The bulk modulus of VB2 (P6/mmm) and the pressure needed to hit the target

I wanted to find the pressure at which VB2 (P6/mmm) has a bulk modulus of 357 GPa (tolerance 3 GPa), so I ran VASP with PBEsol at several settings. Runs are possible only at 0, 5, 10 and 15 GPa.

I started at 0 GPa and got 300 GPa. The value from my first run was too low, and that run had used the last setting available in that direction. That left one side only, so I tried 10 GPa and got 338 GPa. A linear estimate from the two latest runs gives about 15.0 GPa. The nearest available setting is 15 GPa, and there the result was 357 GPa. That does it: 15 GPa, with a value of 357 GPa, found in three runs.

For reference, this table lists every run from above in the order it was made.

| pressure (GPa) | bulk modulus (GPa) |
|---|---|
| 0 | 300 |
| 10 | 338 |
| 15 | 357 |